# Crystals of four elements with a chosen effective electron mass

Target: an effective electron mass of 0.272 mₑ, within 0.020 mₑ. Candidates: 13 crystals of four elements. Method: revTPSS in VASP, one calculation at a time. We start from known values. Earlier calculations give the following minimum direct gap for the candidates:

```
candidate,minimum direct gap (eV)
Sr3Zr2HfO9 (P4/mmm),3.80
YAlGaN3 (Imm2),1.45
Al2Ga2InSb5 (Cm),0.62
Mg2TiSnO6 (P4/mmm),2.13
Zn3TeSeS (Imm2),1.34
ZrGe2SnO6 (R3m),2.76
AlGaIn2P4 (I-4),1.57
SrCaTeS (R3m),2.33
Mg2ZrTiO6 (P4/mmm),1.04
Sr2CdWO6 (Fm-3m),3.03
MgPbTeSe (P3m1),1.51
Al2GaBN4 (I-42m),3.00
Zr2SiGeO8 (Imm2),2.33
```

Earlier data on crystals of four elements help here. Those with a larger minimum direct gap tend to have a larger effective electron mass. So the minimum direct gap points to the next candidate.

1. For AlGaIn2P4, the first candidate, the calculation gives 0.134 mₑ.
2. The result is below the target. So the next pick is Mg2TiSnO6, with a larger minimum direct gap of 2.13 eV. It gives 0.279 mₑ.

This is the crystal that was sought.